The task is to find which of 12 crystals of four elements has a mean nearest-neighbour distance of 2.048 Å, within 0.030 Å. We calculate the mean nearest-neighbour distance one candidate at a time with SevenNet-0 in SevenNet 0.13.0. Below, the table shows the mean atomic mass already available for all candidates.

```
candidate           mean atomic mass (u)
ScGaCu2O4 (P312)                    38.2
LaYH6O6 (P-6)                       23.6
HfTiPb2O6 (I4mm)                    73.7
TiRuBi2O6 (P4/mmm)                  66.3
CsNaPb2F6 (R3)                      68.4
RuW2MoC4 (Pmm2)                     76.6
BaSrPb2O6 (P4/mmm)                  73.5
Na2YSe2F (Cmmm)                     52.0
Si2GeSnO8 (Pmmm)                    31.3
MnAlFeSb (P2_1)                     64.9
YAl2GaO6 (Pm)                       30.9
ScGaIn2O6 (R3)                      44.0
```

For crystals of four elements, earlier results link a higher mean atomic mass to a larger mean nearest-neighbour distance in most cases, and the search follows this trend.

Starting with BaSrPb2O6, we obtain 2.332 Å. The result exceeds the target. We move to a lower mean atomic mass and take MnAlFeSb (64.9 u), which yields 2.501 Å. Against expectation, MnAlFeSb shifts the result away from the target. We conclude that mean atomic mass alone does not control it and continue. To bring the value down, we pick a crystal with a lower mean atomic mass, ScGaIn2O6 at 44.0 u. It gives 2.067 Å. This crystal meets the target of 2.048 Å, so the search ends after three runs.